We look for a minimum direct gap of 3.78 eV, within 0.20 eV, among 14 crystals of three elements. Each candidate is calculated in turn with DD-RSH-CAM in VASP 6.6.1. These values rest on structures relaxed earlier with HSE06. Below, the candidates are listed with their known mean atomic masses.

```
candidate  structure  mean atomic mass (u)
Li6I3N         P-3m1                    44
CaWS4         I4_1/a                    59
Al5Sb3Te3       Pmm2                    80
CaSiAs2        I-42d                    55
LaAuS2          Pnnm                   100
SrTiO3          R-3c                    37
V2Zn2O7         C2/m                    31
SnPb3O4         I4mm                   101
AlAgS2         I-42d                    50
PbTiO3          P4mm                    61
AlAgSe2        I-42d                    73
SrBi2O6        P-31m                    67
SrZrO3          R-3c                    45
MgSiO3           R-3                    20
```

In previous results for crystals of three elements, the minimum direct gap is mostly smaller when the mean atomic mass is higher. That trend guides which candidate to try. We start with CaWS4. Its minimum direct gap comes out as 2.10 eV. Below the target. Next is Li6I3N, with a mean atomic mass of 44 u, which is lower. The calculation gives 3.72 eV. That matches the target 3.78 eV within the tolerance, and the search ends after two runs.